The target is a mean nearest-neighbour distance of 2.443 Å, with a tolerance of 0.040 Å, among 16 crystals that contain germanium. Each candidate is calculated separately with PBE+D3(BJ) in VASP 6.6.1.

Every candidate has a known mean atomic mass, shown in the following table.

```
candidate            mean atomic mass (u)
ScInGeS (P3m1)                         66
GeSnSbP (R3m)                          86
GeSnSeS3 (Pm)                          61
Al2GePbO6 (P-3m1)                      43
HgGeN2 (P-6m2)                         75
SiGeF8 (C2/m)                          25
Cd2GeSnO6 (R3)                         51
InGeSbSe4 (R3m)                        89
Ni2Pt3Si3Ge2 (Cmmm)                    93
GePN3 (Amm2)                           29
GeSnAs2 (R3m)                          85
Ge2TeS3 (P3m1)                         62
GeS2 (CdI2 type)                       46
Ge5Se9S (P3m1)                         74
GeSn3S8 (P2/m)                         57
GeO2 (P6_222)                          35
```

Among crystals that contain germanium, a higher mean atomic mass has mostly gone with a larger mean nearest-neighbour distance in earlier results, so the next candidate is chosen accordingly.

The search begins with GeO2, which gives 1.746 Å. That is too low, so the next pick has a higher mean atomic mass: HgGeN2, with 75 u. It gives 2.028 Å. Too low. The next candidate is Ni2Pt3Si3Ge2, whose mean atomic mass is higher at 93 u, and it gives 2.419 Å. That matches the target within the tolerance, so the search stops with this crystal.